Here I look among 16 crystals of two elements for one with a cohesive energy of 2.95 eV/atom within 0.10 eV/atom, calculating each candidate in turn with AFQMC in the unnamed code. I took the crystal structures from earlier relaxations with HSE06.

For every candidate the mean atomic mass is known beforehand:

```
candidate	structure	mean atomic mass (u)
SiC	wurtzite	20.0
SrO	NiAs type	51.8
PbS	rock salt	119.6
BP	wurtzite	20.9
InBr	Cmcm	97.4
BAs	wurtzite	42.9
MgS	wurtzite	28.2
SiGe	wurtzite	50.4
MgTe	rock salt	76.0
CdS	zinc blende	72.2
ZnS	wurtzite	48.7
MgTe	wurtzite	76.0
MgS	zinc blende	28.2
SrO2	I4/mmm	39.9
ZnO	wurtzite	40.7
Cu3P	ReO3 type	55.4
```

Among crystals of two elements, a higher mean atomic mass has mostly gone with a lower cohesive energy in earlier results, and this guides my choice.

For BAs, my first candidate, I obtain 4.63 eV/atom. The result is above the target. Next I try MgTe (rock salt), whose mean atomic mass is higher (76.0 u), and obtain 2.99 eV/atom. That matches the target of 2.95 eV/atom within the tolerance, so I stop here.